The task is to find which of 17 crystals that contain chlorine has a linear thermal expansion coefficient at 300 K of 27 ×10⁻⁶/K, within 1 ×10⁻⁶/K. The linear thermal expansion coefficient at 300 K is calculated for one candidate at a time with PBEsol in VASP 6.6.1. Values of bulk modulus for each candidate, from earlier calculations, are listed below.

```
candidate	bulk modulus (GPa)
RbCl (CsCl type)	20.32
BaSr3Cl8 (Pm-3m)	36.89
NaAg3Cl4 (Pm-3m)	49.09
PbCl2 (fluorite)	43.61
Ag4BrCl3 (Pm-3m)	55.79
CsRb3Cl4 (Pm-3m)	16.01
CsK3Cl4 (Pm-3m)	17.11
Na2BrCl (P4/mmm)	23.97
Ba2CuClO2 (R-3m)	48.28
K2PtCl4 (P4/mmm)	14.26
CsRb2Cl3 (P-3m1)	19.48
Sr4H4BrCl3 (I4mm)	42.10
NaAgCl2 (P4/mmm)	40.74
BaICl (P4/nmm)	29.18
Na4ICl3 (Pm-3m)	22.30
K2PdCl4 (P4/mmm)	14.11
K2HCl (P4/mmm)	17.13
```

The selection uses a trend from earlier results for crystals that contain chlorine: where the bulk modulus is higher, the linear thermal expansion coefficient at 300 K is mostly smaller.

CsRb2Cl3 is calculated first and gives 52 ×10⁻⁶/K. Since the value is above the target, Ba2CuClO2 is chosen next for its higher bulk modulus of 48.28 GPa. It yields 12 ×10⁻⁶/K. The linear estimate is a bulk modulus of about 37.48 GPa. Among the candidates not yet calculated, BaSr3Cl8 is closest with 36.89 GPa. It gives 23 ×10⁻⁶/K. A linear estimate from the last two results gives a bulk modulus of roughly 32.75 GPa. The closest remaining candidate is BaICl (29.18 GPa), with a result of 27 ×10⁻⁶/K. This crystal is the one sought, and the search ends.